**A screen of crystals of space group Amm2 for a given density**

Here we have 11 crystals of space group Amm2. We want one whose density is 5.7 g/cm³, give or take 0.3 g/cm³. The runs use MACE-MPA-0 in MACE 0.3.16, one candidate at a time. For each candidate we already know the mean atomic mass:

| candidate | mean atomic mass (u) |
|---|---|
| MnFeNi5Pt | 74.92 |
| Fe3Co2Ni7 | 58.02 |
| Ti2In3Au3 | 128.89 |
| Li4Co3MoP4 | 35.37 |
| ScVSi2Ge2 | 49.55 |
| AlGaIn6S8 | 65.13 |
| RbTaO3 | 62.88 |
| CoCu | 61.24 |
| NiPt2Ge2 | 118.82 |
| Ca2HfSnO6 | 47.34 |
| ZrHf2NbO8 | 55.76 |

Earlier results for crystals of space group Amm2 show a pattern. Those with a higher mean atomic mass mostly have a higher density. We use this to choose the next candidate.

Our first choice is Fe3Co2Ni7. The calculated density is 8.6 g/cm³. This lies above the target. So we move to a lower mean atomic mass. Li4Co3MoP4 has 35.37 u and gives 4.2 g/cm³. A linear estimate through the two most recent results gives a mean atomic mass of about 43.09 u. Of the candidates still available, Ca2HfSnO6 lies nearest at 47.34 u, and its result is 5.6 g/cm³. The result is close enough to 5.7 g/cm³, and the search stops here.